### Selecting crystals that contain nickel by maximum zone-centre phonon frequency without LO shift

Among 11 crystals that contain nickel, one with a maximum zone-centre phonon frequency without LO shift of 151.0 cm⁻¹ within 10.0 cm⁻¹ is sought. MACE-MPA-0 calculations in MACE 0.3.16 treat one candidate at a time.

Known mean nearest-neighbour distance of the candidates, from earlier calculations:

| candidate | mean nearest-neighbour distance (Å) |
|---|---|
| Fe5NiPt2 (Cmmm) | 2.62 |
| Co2NiSn2S2 (C2/m) | 2.32 |
| Fe7CoNi5Pd (P4mm) | 2.53 |
| Ti3Al2Ni2Cu3 (Amm2) | 2.61 |
| RbScNiN2 (P-4m2) | 2.27 |
| ZnCo3NiCu3 (P-6m2) | 2.51 |
| Fe3CoNi5Pd3 (Pmm2) | 2.56 |
| NiCuAg4Sb2 (Pmm2) | 2.80 |
| KNiF3 (cubic perovskite) | 2.20 |
| MnCo3Ni3Pt (P-4m2) | 2.53 |
| CdNi2O4 (spinel) | 2.02 |

Earlier results for crystals that contain nickel show that those with a larger mean nearest-neighbour distance mostly have a lower maximum zone-centre phonon frequency without LO shift. This trend guides the choice of candidates, and it applies only to crystals that contain nickel.

ZnCo3NiCu3 comes first and gives 249.0 cm⁻¹. Too high: the search moves to a larger mean nearest-neighbour distance, choosing Fe5NiPt2 (2.62 Å). The result is 217.3 cm⁻¹. The next candidate, NiCuAg4Sb2, has a larger mean nearest-neighbour distance of 2.80 Å and gives 156.4 cm⁻¹. The value lies within the tolerance, so this crystal is the answer to the search.